The aim is to find the pressure that brings the lattice parameter c of Sb (R-3m) to 10.5961 Å, within 0.0500 Å. We answer this with PBEsol in GPAW. The available settings are limited to 0, 1.5, 3 and 6 GPa.

We start at 0 GPa and obtain 11.0168 Å. The current value is too high. Since pressure usually shortens the lattice parameters, the next run uses 3 GPa and gives 10.6785 Å. The last step went the right way but not far enough, so we continue to 6 GPa. This gives 10.4438 Å. The search ends without a match. The neighbouring settings 3 GPa and 6 GPa bracket the target of 10.5961 Å, yet both results lie outside the tolerance. 3 GPa comes closest, at 10.6785 Å, and a straight line between the two results crosses the target near 4.1 GPa.